Sequential PBEsol calculations in the unnamed code are used to identify, among 13 crystals that contain tungsten, a crystal with a Drude plasma energy of 5.1 eV within 0.2 eV.

The volume per atom of the candidates, known from previous calculations, is listed below.

```
candidate          volume per atom (Å³)
TiTaW2 (P4/mmm)                  16.057
TiW3 (Cmmm)                      15.665
Ta2VWC2 (P3m1)                   12.557
NbW (P4/nmm)                     16.464
NbW3 (P4/mmm)                    16.058
WGe2 (I4/mmm)                    14.912
NbW3 (Cu3Au type)                16.477
TaW (Fd-3m)                      16.481
TaW2Mo (P4/mmm)                  15.995
AgPtW2 (Pmm2)                    15.401
VWPC (R3m)                       11.824
CuIrWMo (Pmm2)                   14.093
WMo (CsCl type)                  15.494
```

Previous results for crystals that contain tungsten establish a tendency for the Drude plasma energy to be higher where the volume per atom is larger. The search makes use of this.

Initial candidate: NbW, with 7.8 eV.

The next candidate, CuIrWMo, has a smaller volume per atom of 14.093 Å³, chosen because the last result was too high. Its result is 5.0 eV.

This is the crystal that was sought, and the search ends.